The aim is to find the pressure at which the mean nearest-neighbour distance of CrPI (P-6m2) reaches 2.5097 Å, within 0.0020 Å. Calculations with rev-vdW-DF2 in VASP 6.6.1 are used to answer this. Because the runs were restricted to 0, 2, 4 and 8 GPa, intermediate settings are not considered here.

Starting at 8 GPa, the calculation returns 2.4863 Å. As the result is too low and pressure usually brings the atoms closer together, the search moves to 2 GPa. That run gives 2.5171 Å.

A straight line through the last two runs reaches the target at about 3.4 GPa. The nearest available setting is 4 GPa, which gives 2.5054 Å. The target 2.5097 Å falls between the results for 2 GPa and 4 GPa, which are adjacent settings. Both miss the tolerance. Closest: 4 GPa, at 2.5054 Å. A straight line between the two results crosses the target near 3.3 GPa.